Using PBEsol in Quantum ESPRESSO 7.5, candidates among 16 crystals of space group I-4 are calculated one by one until one has a band gap within 0.20 eV of 2.34 eV. All structures come from an earlier relaxation with PBE, a different method.

Already available for every candidate is its mean atomic mass:

```
candidate,mean atomic mass (u)
Zr2HfSiO8,43
SrCaWMoO8,45
GeSnSe4,85
Si5GeN8,23
AlGaCu2Se4,67
ZrSi4GeN8,28
ZnCu2SiSe4,67
Sc2CdS4,47
ZnSi2GeP4,40
Ag2ReTcO8,52
Cu2ZnSnSe4,78
SiO2,20
AlNO4,17
ZrHfSiGeO8,42
BaSrCuWO6,57
Cu2HgSiTe4,108
```

Since earlier results for crystals of space group I-4 mostly pair a higher mean atomic mass with a smaller band gap, this trend directs the search. First comes Si5GeN8. Its band gap is 3.46 eV. That is too high, so a crystal with a higher mean atomic mass comes next: ZnSi2GeP4, with a mean atomic mass of 40 u. It gives 0.00 eV. Next comes ZrSi4GeN8, whose mean atomic mass of 28 u is nearest to 29 u, where a straight line through the last two results reaches the target. It gives 2.24 eV. The search therefore ends here, after three runs, with the crystal that reaches 2.34 eV.